The goal is the biaxial strain in the (100) plane at which HfSnTe2Se2 (Pm) has an in-plane stress of 1.3 GPa, to within 0.2 GPa. Runs use r2SCAN+D3(BJ) in VASP 6.6.1. Runs are restricted to -2.4, -1.2, +1.2 and +2.4 %, and no other settings can be requested.

The first run, at −2.4 %, gives −2.9 GPa. More stretching needs more tensile stress. With the value so far too low, the search continues at −1.2 %, which yields −1.4 GPa. A linear estimate from the last two points puts the target near +1.0 %. We run at +1.2 %, the closest setting, and get 1.2 GPa. The result lies within the tolerance, and the search ends after three runs.